Using PET-OMat-S in UPET, we calculate the change in volume per atom of 9 chlorine-doped crystals one at a time until one reaches 1.58 %, within 0.10 %.

The distance to the site's neighbours of every candidate is already known from earlier calculations and is collected below.

```json
[
  {"candidate": "TaNbN", "crystal structure": "P31m", "defect": "Cl-doped, cell of 27 atoms", "mean distance to neighbours (Å)": 2.362},
  {"candidate": "MgZnTe2", "crystal structure": "P3m1", "defect": "Cl-doped, cell of 36 atoms", "mean distance to neighbours (Å)": 2.896},
  {"candidate": "Na2Ga2Se3", "crystal structure": "C2/m", "defect": "Cl-doped, cell of 28 atoms", "mean distance to neighbours (Å)": 2.667},
  {"candidate": "CdHg2Se2S", "crystal structure": "Cmc2_1", "defect": "Cl-doped, cell of 36 atoms", "mean distance to neighbours (Å)": 2.940},
  {"candidate": "ZrO2", "crystal structure": "I4_1/amd", "defect": "Cl-doped, cell of 30 atoms", "mean distance to neighbours (Å)": 2.540},
  {"candidate": "Ti3NbC4", "crystal structure": "R-3m", "defect": "Cl-doped, cell of 32 atoms", "mean distance to neighbours (Å)": 2.390},
  {"candidate": "NbBiO4", "crystal structure": "Pnna", "defect": "Cl-doped, cell of 48 atoms", "mean distance to neighbours (Å)": 2.563},
  {"candidate": "TiSiO4", "crystal structure": "P2", "defect": "Cl-doped, cell of 36 atoms", "mean distance to neighbours (Å)": 2.373},
  {"candidate": "GaAgSe2", "crystal structure": "I-42d", "defect": "Cl-doped, cell of 32 atoms", "mean distance to neighbours (Å)": 2.908}
]
```

Among chlorine-doped crystals, a larger distance to the site's neighbours has mostly gone together with a smaller change in volume per atom in earlier results, and the search makes use of this.

The search starts with Cl-doped TiSiO4, whose change in volume per atom is found to be 2.64 %. This is too high, so a crystal with a larger distance to the site's neighbours is chosen next: Cl-doped NbBiO4, with a distance to the site's neighbours of 2.563 Å. It gives 4.05 %. The result for Cl-doped NbBiO4 moved away from the target, against the rule of thumb, so the distance to the site's neighbours is evidently not all that matters. The search continues. Being above the target, this result leads us to Cl-doped CdHg2Se2S, which has a larger distance to the site's neighbours of 2.940 Å. The calculation returns 1.56 %. That crystal meets the target within the tolerance, so the search concludes here, having taken three runs.